**Shear strain between [1-100] and [0001] required for a target band gap in GeBi4Te7 (P-3m1)**

Sought: the shear strain between [1-100] and [0001] that gives GeBi4Te7 (P-3m1) a band gap of 0.306 eV ± 0.005 eV. Method: LDA. Program: GPAW 26.7.0 with local orbitals. All structures had been relaxed with rev-vdW-DF2 before these calculations. Calculations are available only at 0, +2.25, +4.5 and +6.75 %.

An initial calculation at +2.25 % gives 0.396 eV. This is too high. The direction of the dependence is not yet known, so a second run is made at 0 %. It gives 0.405 eV. The last step moved the value away from the target. The next run is therefore on the other side, at +4.5 %, and gives 0.361 eV. The last step went in the right direction but not far enough. The next run, at +6.75 %, gives 0.304 eV. This meets the target within the tolerance. No further runs were made. Interpolation between the runs puts the exact value of 0.306 eV at about +6.67 %.